At what pressure does BP (wurtzite) reach a lattice parameter c of 5.250 Å, within 0.005 Å? I addressed this with a series of PET-MAD-S 1.6 calculations in UPET 0.3.1. Calculations can be carried out only at the following settings: 0, 2.5, 5, 7.5 and 10 GPa.

The initial calculation at 2.5 GPa resulted in 5.273 Å. The value obtained so far was too high. Since pressure usually shortens the lattice parameters, I chose 5 GPa as the next setting, which gave 5.249 Å. The result agrees with the target within the tolerance, and the search was complete after two runs.